For Pd4SiGe3 (P2_1/m), we search for the share of Pd replaced by Ni that brings the formation energy to -0.3558 eV/atom, within 0.0040 eV/atom. Each run uses PET-OMat-S in UPET 0.3.1. Only the settings 0, 25, 62.5, 75 and 100 % are available for a run, and the search stays within them.

The first run, at 100 %, gives -0.3304 eV/atom. The search starts at the end of the available range, but the value there is too high. As a result, every remaining candidate lies on one side, and 75 % comes next. It yields -0.3452 eV/atom. From a straight line through the last two points, the target lies at about 57 %. The nearest setting, 62.5 %, gives -0.3543 eV/atom. This lies within the tolerance, so the search stops after three runs.

The table lists each of these runs in turn, from first to last.

\begin{tabular}{lr}
\hline
share replaced (\%) & formation energy (eV/atom) \\
\hline
100 & -0.3304 \\
75 & -0.3452 \\
62.5 & -0.3543 \\
\hline
\end{tabular}